**Finding the pressure that gives MgPbSe2 (I4/mcm) a chosen density**

For MgPbSe2 (I4/mcm), we look for the pressure that gives a density of 6.94 g/cm³, to within 0.03 g/cm³. Each run is a MACE-MPA-0 calculation in MACE. Only the settings 0, 1, 2 and 4 GPa are open to calculation, and no values in between can be tried.

The search opens with a run at 0 GPa, which gives 6.41 g/cm³. So far the value is too low. Physics gives a clear hint here: pressure raises the density. Following that hint, we move to 2 GPa and obtain 6.70 g/cm³. Drawing a straight line through the last two results, we expect the target at roughly 3.7 GPa. We run at 4 GPa, the closest available setting, and obtain 6.94 g/cm³. That is close enough to the target of 6.94 g/cm³, so we stop.